# Finding the strain along [001] under uniaxial stress that gives CdS (zinc blende) a set volume per atom

LAMMPS 22 Jul 2025 calculations with Stillinger-Weber guide the search. The target is a volume per atom of 24.991 Å³ for CdS (zinc blende), within 0.040 Å³. We vary the strain along [001] under uniaxial stress. Our data set gives results at -3, -1.5, 0, +1.5 and +3 % only.

At 0 % the calculation gives 24.833 Å³. Our current result is too low. Because stretching a crystal usually gives it more volume, we choose +3 % next. That run gives 25.206 Å³. We draw a straight line through the last two results. It hits the target near +1.3 %. We run at +1.5 %, the closest setting, and get 25.017 Å³. The result is within the tolerance, so no further run is needed.